Screening crystals that contain lead by maximum zone-centre phonon frequency without LO shift

We want to find, among 12 crystals that contain lead, one with a maximum zone-centre phonon frequency without LO shift of 794.41 cm⁻¹ give or take 20.00 cm⁻¹. Each candidate is calculated in turn using MACE 0.3.16 with MACE-MPA-0+D3(BJ).

From earlier calculations, the bulk modulus of every candidate is already known:

| candidate | bulk modulus (GPa) |
|---|---|
| Cd2PbI6 (R3m) | 15 |
| SiSn2PbO8 (C2) | 101 |
| CaPbO3 (R-3) | 114 |
| Sr2SnPbO6 (Fm-3m) | 135 |
| Cs2PbSe3 (C2/m) | 15 |
| SrTi2PbO6 (Fm-3m) | 182 |
| La2SnPbO6 (R-3) | 83 |
| Sr2HfPbO6 (Fm-3m) | 147 |
| ZnCdPbO4 (Pmma) | 122 |
| HfTiPb2O6 (Amm2) | 127 |
| La2TiPbO6 (R-3) | 108 |
| Ba2TiPbO6 (Amm2) | 96 |

For crystals that contain lead, earlier calculations suggest that bulk modulus and maximum zone-centre phonon frequency without LO shift tend to rise together. The choice of the next candidate follows this trend. First up is CaPbO3. The calculation gives a maximum zone-centre phonon frequency without LO shift of 544.03 cm⁻¹. Too low, so we pick a candidate with a higher bulk modulus. Sr2HfPbO6 has 147 GPa and gives 793.57 cm⁻¹. Since the value is within the tolerance, this is the crystal the search was meant to find.